Among crystals that contain zirconium, a crystal with the wanted density

We are looking among 14 crystals that contain zirconium for one with a density of 6.8 g/cm³, to within 0.2 g/cm³. Each candidate is calculated separately with PBE in VASP 6.6.1. For every candidate we already know the mean atomic mass. It is listed below.

| candidate | mean atomic mass (u) |
|---|---|
| ZrSi2N4 (Cc) | 29 |
| Zr3NbN4 (P4/mmm) | 53 |
| ZrGeSn2O8 (Cmm2) | 44 |
| ZrHf2NbO8 (P-4m2) | 56 |
| ZrNbSiGe (Pmm2) | 71 |
| Zr4PtSi3 (Pm) | 81 |
| Sr2ZrPbO6 (Amm2) | 57 |
| ZrVWC2 (R3m) | 70 |
| K2ZrAlBO6 (R3m) | 28 |
| LiZrNbAg (Pmm2) | 75 |
| Y2ZrCdO6 (P2_1/c) | 48 |
| Zr2HfTiN4 (P4/mmm) | 58 |
| BaZrTe3 (P6_3/mmc) | 122 |
| Zr2HfTaGe4 (Pmmm) | 104 |

Among crystals that contain zirconium, a higher mean atomic mass mostly goes with a higher density, according to earlier results. This tells us where to look first. First up is Y2ZrCdO6, with a result of 5.6 g/cm³. The result is below the target. We move to a higher mean atomic mass and pick ZrNbSiGe (71 u), which gives 6.7 g/cm³. That meets the target of 6.8 g/cm³ within the tolerance, and the search stops here.